For WPCl (P-6m2), we look for the pressure at which the lattice parameter c equals 12.852 Å within a tolerance of 0.010 Å. The answer is found by running PBE+D3(BJ) calculations in GPAW 26.7.0 at several settings. Calculations in this data set can be run only at 0, 0.5, 1 and 2 GPa, and no intermediate settings are available.

A first calculation at 2 GPa returns 12.688 Å.

The result up to here was too low. Given that pressure usually shortens the lattice parameters, the appropriate next setting was 1 GPa, and it gave 12.792 Å.

A straight line through the last two runs reaches the target at about 0.42 GPa. The nearest available setting is 0.5 GPa, and the run there gives 12.850 Å.

The result falls within the tolerance around the target 12.852 Å, which ended the search after three runs.